Calculations with PBEsol in Quantum ESPRESSO 7.5 search 8 crystals of space group P3_121 for a longitudinal speed of sound of 3.515 km/s, within 0.060 km/s, one candidate at a time. Earlier calculations supply the mean nearest-neighbour distance for all candidates, and the table below lists them.

```
candidate	mean nearest-neighbour distance (Å)
BeH2	1.4301
GeO2	1.7537
BeF2	1.5526
GeS2	2.2361
BeCl2	2.0248
InPO4	1.6281
Se	2.4393
HgTe	2.7460
```

The search draws on a trend among crystals of space group P3_121: in earlier results, those with a larger mean nearest-neighbour distance mostly show a lower longitudinal speed of sound. For the first candidate, BeCl2, the calculation gives 4.356 km/s. Since the value is too high, the search moves to Se, whose mean nearest-neighbour distance is larger at 2.4393 Å. Its result is 3.175 km/s. The last two results, joined by a straight line, reach the target at a mean nearest-neighbour distance of about 2.3200 Å. Next comes GeS2, the closest left at 2.2361 Å, which gives 3.521 km/s. This matches the target of 3.515 km/s, and the search stops after three runs.